Calculations with PBE+D3(BJ) in the unnamed plane-wave code are used to search 14 crystals that contain boron for one with a minimum direct gap of 8.3 eV, within 0.1 eV. Only one candidate is calculated at a time.

The table below lists the volume per atom of the candidates, taken from earlier calculations.

| candidate | volume per atom (Å³) |
|---|---|
| Al2B2AsN3 (Pmm2) | 13.3 |
| InB3P2N2 (Pmm2) | 13.6 |
| Al2GaBN4 (P-6m2) | 12.0 |
| AlB3P2N2 (Pmm2) | 12.7 |
| BN (wurtzite) | 5.9 |
| BAs (zinc blende) | 13.5 |
| GaB5P3N3 (Amm2) | 12.8 |
| AlBN2 (Amm2) | 11.6 |
| AlB3P4 (Imm2) | 17.0 |
| AlB5N6 (Amm2) | 9.9 |
| AlBPN (P-6m2) | 14.1 |
| AlBN2 (P-6m2) | 12.2 |
| BP (wurtzite) | 11.4 |
| GaB3AsN3 (Pmm2) | 12.1 |

For crystals that contain boron, earlier results indicate that the minimum direct gap is mostly smaller where the volume per atom is larger. This trend is used in choosing the next candidate.

The search is begun with GaB3AsN3, for which 0.9 eV is obtained. Since the result falls short of the target, the next candidate should have a smaller volume per atom. BN is chosen (5.9 Å³), and 8.3 eV is obtained. The search is concluded here, as this crystal gives the required value.